Among 11 crystals of three elements, one is sought whose longitudinal speed of sound equals 4.043 km/s, to within 0.100 km/s. Candidates are calculated one after another with PET-OMat-S, using UPET. The table below lists the mean nearest-neighbour distance of every candidate, taken from earlier calculations.

| candidate | structure | mean nearest-neighbour distance (Å) |
|---|---|---|
| B5Sb3As2 | Imm2 | 2.154 |
| AlFe3O6 | R3 | 1.949 |
| Al6CoCu2 | P-3m1 | 2.445 |
| VCo4Ge | Pmc2_1 | 2.395 |
| CsPbCl3 | cubic perovskite | 3.105 |
| Zn2SnS3 | P-3m1 | 2.632 |
| NbAlRu2 | Heusler | 2.683 |
| TiMoC | P3m1 | 2.116 |
| CaIn2Si2 | P4mm | 2.809 |
| HfTiAg | I4mm | 2.894 |
| CaAgPt4 | Cmmm | 2.713 |

The choice of candidates rests on earlier findings for crystals of three elements, according to which their mean nearest-neighbour distances and longitudinal speeds of sound mostly vary in opposite directions.

The initial candidate, Zn2SnS3, gives a value of 4.612 km/s. As the result is too high, CaIn2Si2 is chosen next, its mean nearest-neighbour distance of 2.809 Å being larger. It produces 4.203 km/s. The last two results, taken along a straight line, suggest a mean nearest-neighbour distance near 2.878 Å. Among those not yet calculated, HfTiAg comes closest at 2.894 Å. Its result is 4.110 km/s. This crystal is therefore the one sought, and the search concludes.